# Tuning the band gap of MgCd3Te4 (P3m1) by strain along [11-20] under uniaxial stress

We ask at which strain along [11-20] under uniaxial stress the band gap of MgCd3Te4 (P3m1) reaches 1.51 eV, within 0.01 eV. LAK calculations in VASP 6.6.1 answer this. The structures come from an earlier relaxation with PBE. Calculations are available only at 0, +1, +2 and +3 %.

The first run, at 0 %, gives 1.60 eV.

The search began at an end of the available settings. That result exceeds the target. The next candidate is +2 %, on the only side left. It yields 1.54 eV.

Drawing a straight line through the last two results points to about +3.0 %. At the nearest setting, +3 %, the result is 1.51 eV.

With 1.51 eV at +3 %, the target of 1.51 eV is met after three runs.